The task: find the biaxial strain in the (001) plane at which Ge5SnN8 (Pm) has a mean nearest-neighbour distance of 1.8314 Å, give or take 0.0010 Å. Each trial is a PET-MAD-S 1.6 calculation run in UPET. Only the settings -3.6, -2.4, -1.2 and 0 % are open to us, so we work with these.

Our first try is at 0 %, and it comes out at 1.8470 Å. So far the result is too high. Here it helps that stretching a crystal usually moves its atoms apart. Following that, we move to -2.4 %, which gives 1.8341 Å. That step helped but fell short. Going on to -3.6 % gives 1.8278 Å. No setting meets the target. The neighbouring settings -3.6 % and -2.4 % give results on either side of 1.8314 Å, yet both miss the tolerance. Of the two, -2.4 % comes closest with 1.8341 Å. Drawing a straight line between them, we would expect the target at about -2.9 %.